We search 10 crystals that contain cadmium for one with a band gap of 0.7 eV, within 0.1 eV, and calculate each candidate in turn with r2SCAN in the unnamed code. A relaxation with PBE provides the crystal structures for these calculations.

The following table gives the mean atomic mass, known in advance, for each candidate.

| candidate | structure | mean atomic mass (u) |
|---|---|---|
| Mg4Cd3O7 | R-3m | 39 |
| CsLiCdF4 | P4/mmm | 47 |
| Mg4CdO5 | R-3m | 29 |
| Mg3CdO4 | P3m1 | 31 |
| CrCd2FePt2 | R3m | 120 |
| Cd4TeSe2S | Pm | 96 |
| ZnCdCu2F8 | Cmme | 38 |
| Cd2PdPt | C2/m | 132 |
| Cd4SiGeO8 | I-4 | 48 |
| Cd3TeS2 | P-3m1 | 88 |

Earlier results for crystals that contain cadmium suggest a rule of thumb. If the mean atomic mass is higher, the band gap is mostly smaller, and this steers the search.

We start with Mg4CdO5, which gives 2.9 eV. This is too high, so we move to a crystal with a higher mean atomic mass: Cd4TeSe2S, with 96 u. It gives 0.7 eV. This crystal matches the target of 0.7 eV, and the search ends.